The task is to find, among 9 crystals of space group P-4m2, a crystal whose net spin moment per atom is 0.495 μB, with a tolerance of 0.030 μB. Each candidate is calculated in turn using TPSS in VASP 6.6.1. The calculations use structures that had previously been relaxed with PBEsol.

Earlier calculations give the density of states near the Fermi level for every candidate, as set out in the following table.

\begin{tabular}{lr}
\hline
candidate & DOS within 0.2 eV of the Fermi level (states/eV per atom) \\
\hline
HfVS4 & 0.540 \\
MnFeNi3Pd3 & 0.652 \\
FeCo3Ni3Pt & 1.043 \\
MnCo3Ni3Pt & 1.294 \\
MnFeNi3Ir3 & 1.008 \\
CrAl2FeGe2 & 0.383 \\
Co3Cu3Pt2 & 1.039 \\
Co3Ni3CuPt & 1.046 \\
Co3Ni3PtW & 0.929 \\
\hline
\end{tabular}

Since earlier results for crystals of space group P-4m2 show the net spin moment per atom mostly to be larger when the density of states near the Fermi level is higher, the candidates are chosen with this in mind.

The search begins with MnFeNi3Pd3, for which the calculation gives 1.222 μB. That is too high, so the next candidate is a crystal with a lower density of states near the Fermi level: CrAl2FeGe2, whose density of states near the Fermi level is 0.383 states/eV per atom. It gives 0.482 μB. Since this agrees with 0.495 μB, the crystal sought has been found, after two runs.